This section determines the strain along [0001] under uniaxial stress for which Ti5Ga4 (P6_3/mcm) attains a density of 5.975 g/cm³, to within 0.006 g/cm³, using r2SCAN calculations in VASP. For this question, the available settings are 0, +1, +2 and +3 %. Runs at any setting in between cannot be made.

The first calculation, at 0 %, gives 6.010 g/cm³. So far the value is too high. Since stretching a crystal usually lowers its density, the next setting should lie on the side that corrects this, and +2 % was chosen. It gave 5.936 g/cm³.

Drawing a straight line through the last two runs places the target near +0.9 %. The closest setting that can be used is +1 %, and there the result is 5.973 g/cm³. At +1 %, the value of 5.973 g/cm³ satisfies the target, so the search ends here, having required three runs.